The goal: among 9 crystals that contain mercury, find an effective electron mass of 0.156 mₑ. Within 0.010 mₑ is fine. The effective electron mass comes from r2SCAN, run in the unnamed code, candidate by candidate. The table below shows the minimum direct gap for each candidate. We have these from earlier calculations.

\begin{tabular}{lrr}
\hline
candidate & structure & minimum direct gap (eV) \\
\hline
Zn2HgTe3 & P6\_3mc & 0.7 \\
MgHgTe2 & P3m1 & 0.6 \\
Be3HgTe2S2 & R3m & 1.2 \\
HgPb2Cl6 & I4/mmm & 2.2 \\
Cd5HgSe3S3 & P3m1 & 0.6 \\
HgPbS2 & P-4m2 & 1.2 \\
AgHgAsTe3 & Cc & 1.1 \\
ZnCd3HgSe5 & Cm & 0.7 \\
Zn2CdHgS4 & R3m & 1.0 \\
\hline
\end{tabular}

Here is a useful trend. Among crystals that contain mercury, when the minimum direct gap is larger, the effective electron mass is mostly larger too. Earlier results show this. We follow it. First candidate: AgHgAsTe3. Result: 0.347 mₑ. The value is too high, so we move to a smaller minimum direct gap. We take Cd5HgSe3S3 (0.6 eV) and get 0.086 mₑ. Below target. Next is Zn2CdHgS4, whose minimum direct gap is larger, at 1.0 eV. We get 0.139 mₑ. Here is where the search stands after three runs. Going by the results and the rule that guided us, the crystal we want should have a minimum direct gap between 1.0 eV and 1.1 eV. No candidate left to try sits in that window. The closest result was for Zn2CdHgS4, with 0.139 mₑ.